### Protocol: setting the density of states near the Fermi level of YNb (Cm) through the strain along [100] under uniaxial stress

We look for the strain along [100] under uniaxial stress that brings the density of states near the Fermi level of YNb (Cm) to 1.335 states/eV per atom within 0.006 states/eV per atom, calculating with PBE in VASP 6.6.1. Within this protocol, a run can be made at each of -3, -2, -1 and 0 %, and at no setting outside this list.

A first calculation at 0 % returns 1.346 states/eV per atom. The value obtained at the extreme setting used first is too high. This leaves only the settings on one side to be examined, beginning with -2 %, for which the calculation gives 1.277 states/eV per atom.

The target is enclosed by the runs at -2 % and 0 %. A run at -1 %, inside that range, gives 1.315 states/eV per atom. The target of 1.335 states/eV per atom is bracketed by the neighbouring settings -1 % and 0 %, but it is reached by neither of them within the tolerance. The smaller deviation belongs to 0 %, with 1.346 states/eV per atom. Drawing a straight line between the two results, the target would lie at about -0.4 %.